## Searching films that contain phosphorus for a wanted ionisation energy

Question for this entry: which of the 11 films that contain phosphorus reaches an ionisation energy of 4.91 eV (within 0.05 eV)? Each candidate gets its own PBEsol calculation in Quantum ESPRESSO.

Listing the band gap of each candidate, taken from calculations done before:

| candidate | crystal structure | film | band gap (eV) |
|---|---|---|---|
| GaInP2(11-20) | P3m1 | 4.0 Å | 1.844 |
| In5As4P(11-20) | R3m | 4.3 Å | 1.536 |
| Al3GaSb3P(010) | Cm | 8.5 Å | 0.735 |
| Hf4P4C(100) | I4/mmm | 4.5 Å | 0.636 |
| AlGa3As3P(010) | Cm | 4.0 Å | 1.649 |
| GaIn2As2P(010) | Imm2 | 8.3 Å | 0.795 |
| CaCd2P2(11-20) | P-3m1 | 4.3 Å | 1.166 |
| BaP2C(10-10) | R-3m | 4.5 Å | 1.245 |
| Al5As4P(100) | I-4 | 17.8 Å | 0.381 |
| GaAlP2(11-20) | P3m1 | 9.6 Å | 1.570 |
| Al2In3As3P2(11-20) | R3m | 8.3 Å | 1.207 |

From what I have seen before for films that contain phosphorus, the band gap and the ionisation energy tend to rise together. I pick candidates on that basis. For Hf4P4C(100), the first candidate, the result is 4.39 eV. That falls short, so I went to a larger band gap with Al2In3As3P2(11-20) (1.207 eV): 5.28 eV. A straight line through the last two results puts the target at a band gap of about 0.970 eV. Among those left, GaIn2As2P(010) comes nearest (0.795 eV), and it gives 4.89 eV. That matches 4.91 eV within tolerance, so I have my crystal.